## Screening crystals of space group R3 for a target band gap

The task was to identify which of 11 crystals of space group R3 has a band gap of 1.0 eV within 0.2 eV. The band gap was computed successively for individual candidates with GFN1-xTB in tblite 0.8.0. The following table gives the mean nearest-neighbour distance of the candidates, taken from earlier calculations.

\begin{tabular}{lr}
\hline
candidate & mean nearest-neighbour distance (Å) \\
\hline
AlB5N6 & 1.6031 \\
Cu5AuCl6 & 2.3995 \\
B6PN5 & 1.6170 \\
SiGe7 & 2.4343 \\
ZrSi5C6 & 1.9506 \\
TiSi5C6 & 1.9322 \\
Si5SnC6 & 1.9315 \\
Ag5AuCl6 & 2.6152 \\
Si7Sn & 2.4331 \\
Ge7Sn & 2.4880 \\
Si6Ge7Sn & 2.4661 \\
\hline
\end{tabular}

Earlier results establish a tendency within crystals of space group R3: those with a larger mean nearest-neighbour distance mostly have a smaller band gap. The candidates were chosen with this in mind. The search started with SiGe7, whose band gap comes out as 0.0 eV. With the value below the target, the search moved to Cu5AuCl6, a crystal with a smaller mean nearest-neighbour distance (2.3995 Å), which gives 1.0 eV. With the tolerance met, this crystal is identified as the one sought.